Target: a volume per atom of 23.22 Å³ for In2AsP (P3m1), to within 0.30 Å³, by varying the share of In replaced by Ga. Calculations were done with PBE in the unnamed plane-wave code. Calculations can only be run at the following settings: 0, 16.7, 66.7, 83.3 and 100 %.

We started at 66.7 %, which gives 23.98 Å³.

Too high, but a single run gives no direction, so we added a run at 83.3 %. It gives 23.11 Å³.

This is close enough to 23.22 Å³, and the search ends after two runs.